For Ni2Ge (P6_3/mmc), we search for the pressure that gives a mean nearest-neighbour distance of 2.3567 Å within 0.0020 Å. The calculations use SevenNet-0 in SevenNet. Calculations are possible at 0, 3, 6 and 9 GPa and at no intermediate or further settings.

At 3 GPa, the first run yields 2.3807 Å.

The current result is too high. It is known that pressure usually brings the atoms closer together. The search accordingly steps to 9 GPa, where the value becomes 2.3568 Å.

At 9 GPa we reach 2.3568 Å, close enough to 2.3567 Å, so the search stops after two runs.